## Matching a wanted net spin moment per atom among crystals that contain samarium

This section looks for one among 8 crystals that contain samarium with a net spin moment per atom of 2.101 μB, within 0.070 μB. Candidates are calculated one at a time with PBEsol in VASP 6.6.1. The following table collects known values. It lists the volume per atom of each candidate, as found in earlier calculations.

```
candidate   structure  volume per atom (Å³)
SmCuSn         P6_3mc                  22.4
SmClO          P4/nmm                  17.2
LaSmPt2Rh2       Imm2                  18.4
SmFe2Pb2       I4/mmm                  21.7
SmBiTe         P4/nmm                  30.2
SmY         NiAs type                  32.0
SmTi2AlN       P4/mmm                  16.4
SmCd        CsCl type                  27.7
```

The choice is guided by earlier results. For crystals that contain samarium, those with a larger volume per atom mostly show a larger net spin moment per atom.

SmCd is the first candidate. Its net spin moment per atom is 2.972 μB.

The result is too high. The next candidate is SmFe2Pb2, with a smaller volume per atom of 21.7 Å³. It gives 2.134 μB.

That matches the target. No further crystal needs to be checked.